**Candidates among crystals that contain mercury for a chosen effective electron mass**

The search covers 14 crystals that contain mercury, and ends when a candidate with an effective electron mass of 0.082 mₑ, within 0.006 mₑ, is found. Each GLLB-SC calculation is done in GPAW. Before these calculations, the structures had been relaxed using PBEsol.

Earlier calculations give the following band gap for the candidates:

```
candidate,structure,band gap (eV)
MgCdHgTe3,P3m1,0.90
Zn6CdHgS8,P3m1,1.94
CdHgSnS4,I-4,2.09
Zn5HgTe5S,Cm,1.11
Mg5HgTe5S,Cm,2.61
BeHgS2,R3m,1.92
Al2HgTe4,I-4,1.91
CdHgS2,Pmn2_1,1.12
Zn3HgSe2S2,Amm2,1.73
HgPbSe2,P3m1,0.95
Zn2HgS3,I-4m2,2.02
Zn2BeHgTe4,C2,1.67
MgCdHgSe3,P3m1,1.01
Zn2HgS3,P3m1,1.73
```

In earlier results for crystals that contain mercury, those with a larger band gap have mostly had a larger effective electron mass. This trend, which holds for crystals that contain mercury, is used to guide the choice. Zn2BeHgTe4 is tried first and gives 0.113 mₑ. The value is above the target. The next candidate has a smaller band gap: CdHgS2, at 1.12 eV, which gives 0.100 mₑ. As the result is too high, the search moves to a smaller band gap, choosing MgCdHgSe3 (1.01 eV). This gives 0.085 mₑ. The search is complete after three runs, as this is the crystal sought.